We run the unnamed code with PBEsol on MoSi2 (I4/mmm) and change the biaxial strain in the (110) plane until the product of resistivity and mean free path lands on 53.681 ×10⁻¹⁶ Ω m², within 0.100 ×10⁻¹⁶ Ω m². We can only run calculations at 0, +0.75, +1.5 and +2.25 %, so those are the settings we have to work with.

Running first at 0 %, we get 51.223 ×10⁻¹⁶ Ω m². Starting at an end of the range, we get a value that is too low. That leaves one direction to search in. +0.75 % comes next and gives 52.005 ×10⁻¹⁶ Ω m². Fitting a straight line to the last two results, we land at roughly +2.36 %. The closest setting is +2.25 %, and there we get 53.615 ×10⁻¹⁶ Ω m². We now hit 53.681 ×10⁻¹⁶ Ω m² within the tolerance, which finishes the search after three runs.